Among 9 crystals that contain nitrogen, we seek one with a reflectance at 589 nm of 25 % ± 2 %, computing candidates in turn with PBEsol using VASP 6.6.1.

From earlier calculations, the candidates have the following band gaps:

```
candidate    structure  band gap (eV)
Si5SnN8             Pm            3.0
Mg3BN3          P4/mmm            0.1
ScN        zinc blende            2.3
Mg2PN3          Cmc2_1            3.6
Zr2TiNbN2         Amm2            0.0
ZrV3N4           Pm-3m            0.0
Y3AlN            Pm-3m            0.0
CsMg4AsN2       P4/mmm            0.3
SiN2              Pa-3            5.1
```

The choice is guided by earlier results for crystals that contain nitrogen: those with a larger band gap mostly have a lower reflectance at 589 nm.

For Mg2PN3, the first candidate, the reflectance at 589 nm is 14 %. This is too low, so a crystal with a smaller band gap follows: ScN (2.3 eV), giving 25 %. This crystal is the one sought, and the search ends.